**Finding the pressure for a set lattice parameter b in ZrTa2N3 (C2/m)**

Here, PBE calculations in VASP 6.6.1 locate the pressure that gives ZrTa2N3 (C2/m) a lattice parameter b of 3.1604 Å to within 0.0020 Å. Runs are possible at 0, 2.5, 5 and 10 GPa only.

A first run at 0 GPa returns 3.1679 Å. The current value is too high. It is known that pressure usually shortens the lattice parameters. This points the search to 2.5 GPa, and the run there gives 3.1596 Å. This lies within the tolerance, so the search stops here.